## Choice of strain along [010] under uniaxial stress for a set density of LiZnSb (P6_3mc)

The question is at which strain along [010] under uniaxial stress the density of LiZnSb (P6_3mc) reaches 5.574 g/cm³, within 0.006 g/cm³. Calculations with LDA in VASP answer it. The permitted settings are -2.4, -1.2, 0, +1.2 and +2.4 %. Runs at other settings are not possible.

Run one is at +2.4 %. It gives 5.547 g/cm³. The value so far is too low. It is known that stretching a crystal usually lowers its density. The next setting is chosen on the side this points to. That setting is 0 %. It gives 5.608 g/cm³. A straight line through the two latest points reaches the target at roughly +1.3 %. The setting +1.2 % comes closest. The run there gives 5.578 g/cm³. The result matches the target of 5.574 g/cm³ within the tolerance. The search stops after three runs.